# Search for a specific mean nearest-neighbour distance among crystals that contain niobium

Among 10 crystals that contain niobium, I looked for one with a mean nearest-neighbour distance of 2.5587 Å (within 0.0300 Å), calculating candidates one by one with PBEsol in VASP.

For guidance, the table gives the known mean atomic mass of every candidate.

```
candidate             mean atomic mass (u)
KLiNb2O6 (C2)                         32.8
TiNbAl4 (Amm2)                        41.5
Nb3Al4Co3Cu2 (C222)                   57.5
Li2NbCo3O8 (R-3m)                     29.4
TaNbV2O10 (P1)                        38.3
TaNbSb2 (Pc)                         129.3
Li2Nb3MnO8 (R3m)                      34.0
SrNbNO2 (P4mm)                        45.3
SrLi2Nb2Se7 (I4/mmm)                  70.0
NbMoN2 (Pmma)                         54.2
```

The choice of the next candidate is guided by earlier results for crystals that contain niobium, in which a higher mean atomic mass mostly coincided with a larger mean nearest-neighbour distance.

The first candidate is SrNbNO2, with a calculated mean nearest-neighbour distance of 2.0587 Å. The value is too low. Moving to a higher mean atomic mass, the next candidate was SrLi2Nb2Se7, with 70.0 u, and it gave 2.6017 Å. Draw a straight line through the last two points. It reaches the target at a mean atomic mass of roughly 68.0 u. Nb3Al4Co3Cu2, at 57.5 u, is the closest match left. It gives 2.5512 Å. This is the crystal in question, and the search ends after three runs.